Which of 14 films that contain indium has an electron affinity of 3.5 eV, within 0.1 eV? We calculate the electron affinity for one candidate at a time, with HSE06@PBE in GPAW. All structures had first been relaxed with a separate method, PBEsol.

Earlier calculations give the band gap of each candidate:

```
candidate	crystal structure	film	band gap (eV)
AlGaInAs3(110)	C222_1	11.0 Å	0.724
AlInTeC(11-20)	R3m	5.8 Å	1.002
Al2InAsP2(010)	Imm2	12.0 Å	1.419
In5Bi2Sb3(110)	–	12 Å, Bi at the surface	0.961
AlGaIn3P5(010)	Cm	6.0 Å	1.168
In2SeS(100)	Pmn2_1	8.1 Å	1.540
AlInAs2(11-20)	R3m	6.2 Å	0.925
In3AsP2(100)	I-4m2	4.2 Å	2.288
In2S3(0001)	R-3c	11.7 Å	1.694
AlIn2As3(010)	Imm2	18.9 Å	1.410
Al2In3As2P3(010)	Cm	8.2 Å	1.956
Y2AlInN4(11-20)	P3m1	3.6 Å	2.408
GaInAsP(11-20)	–	8 Å, As at the surface	2.057
Ga2InP3(100)	I-4m2	7.9 Å	1.800
```

Among films that contain indium, a larger band gap mostly goes with a smaller electron affinity, according to earlier results. This helps us choose.

First comes AlIn2As3(010): 3.9 eV. The result is above the target, so we move to a larger band gap. The crystal In2S3(0001), at 1.694 eV, gives 5.7 eV. This is a step in the wrong direction: In2S3(0001) breaks the rule of thumb. More than band gap matters here, and we keep looking. Since the value is too high, the next candidate has a larger band gap: Y2AlInN4(11-20) with 2.408 eV, giving 2.1 eV. A linear estimate from the last two results points to a band gap near 2.130 eV. The closest remaining candidate is GaInAsP(11-20), at 2.057 eV, which gives 3.5 eV. That matches 3.5 eV closely enough, and we have found our crystal.